Ga2HgSe4 (I-4): finding the biaxial strain in the (001) plane that gives the wanted density

The question here is which biaxial strain in the (001) plane brings the density of Ga2HgSe4 (I-4) to 5.84 g/cm³, within 0.01 g/cm³. I ran PET-MAD-S 1.6 in UPET 0.3.1 to find it. The available runs cover -2, -1, 0, +1 and +2 % and nothing in between.

The run at 0 % comes out at 5.95 g/cm³. At this point the value was too high, and it is known that stretching a crystal usually lowers its density. Following that, I tried +1 %, which gave 5.89 g/cm³. By a linear estimate from the last two runs, the target lies near +1.8 %. I run the closest available setting, +2 %, and get 5.84 g/cm³. That is within the tolerance, so I ended the search here after three runs.

All runs described above are listed below in the order I made them.

| strain (%) | density (g/cm³) |
|---|---|
| 0 | 5.95 |
| 1 | 5.89 |
| 2 | 5.84 |